Target density of LaAl2BiO6 (I-42m) and the corresponding strain along [100] under uniaxial stress

The task is to find the strain along [100] under uniaxial stress at which the density of LaAl2BiO6 (I-42m) reaches 7.504 g/cm³, to within 0.004 g/cm³. Calculations with PET-OMat-S in UPET are used to answer it. The settings that can be calculated are -0.75, 0, +0.75 and +1.5 %. Values in between cannot be run.

The initial run was made at 0 % and gave 7.477 g/cm³. The result stands too low, and stretching a crystal usually lowers its density. On that basis -0.75 % is chosen next and gives 7.506 g/cm³. The value falls within tolerance, which concludes the search after two runs. For exactly 7.504 g/cm³, interpolation between the runs gives a setting of about -0.698 %.